I want to find, among 11 crystals of space group P3m1 that contain oxygen, one with a mean nearest-neighbour distance of 1.90 Å, within 0.02 Å. I compute the candidates one after another with PBEsol in VASP 6.6.1.

The mean atomic mass is already known for each candidate:

```
candidate    mean atomic mass (u)
ZnCd2SnO4                      59
LaLu3O6                        76
ZrHfSiO6                       44
AlGaCO                         31
GdInO3                         64
Al2Ga2SiCO2                    33
CdHgSeO                       102
Mg2CdO3                        35
LaFeO3                         49
AlCuO2                         31
HfTiSO                         69
```

In earlier results for crystals of space group P3m1 that contain oxygen, the ones with a higher mean atomic mass have mostly shown a larger mean nearest-neighbour distance. This guides which candidate I try next.

I begin with Al2Ga2SiCO2 and obtain a mean nearest-neighbour distance of 1.98 Å. With the result above the target, I go to a lower mean atomic mass and calculate AlGaCO (31 u). It gives 1.91 Å. The result is close enough to 1.90 Å, so this crystal is my answer.